A search was made for the pressure that brought the lattice parameter a of Ge3Te2Se (C2/m) to 7.1734 Å, within 0.0080 Å, using calculations with r2SCAN in VASP 6.6.1. No settings other than 0, 1, 2, 3 and 4 GPa could be used for the runs.

At 3 GPa, the initial calculation yielded 7.0592 Å. The current value was too low, and because pressure usually shortens the lattice parameters, the search turned to the side this implied. At 1 GPa the result was 7.1314 Å.

A linear estimate from the last two runs placed the target near -0.2 GPa. The run was made at the closest available setting, 0 GPa, and gave 7.1733 Å. This met the target of 7.1734 Å within the tolerance, and no further runs were made.